Finding the biaxial strain in the (001) plane at which MgO2 (Pa-3) reaches a given volume per atom

Consider MgO2 (Pa-3). Calculations with r2SCAN in the unnamed plane-wave code are used to find the biaxial strain in the (001) plane at which its volume per atom equals 9.22 Å³, to within 0.01 Å³. In this exercise the calculations can be carried out only at the settings -1.5, -1, -0.5 and 0 %, so the answer must be chosen from among these values.

Our first run is made at -0.5 %, and it gives 9.35 Å³. So far the value is too high. Since stretching a crystal usually gives it more volume, the next setting should lie on the side that corrects this, and we therefore try -1 %, which gives 9.28 Å³. The straight line through the two latest runs meets the target at about -1.43 %. Taking the nearest available setting, -1.5 %, we find 9.22 Å³. That is close enough to 9.22 Å³ to meet the tolerance, and the search is therefore finished.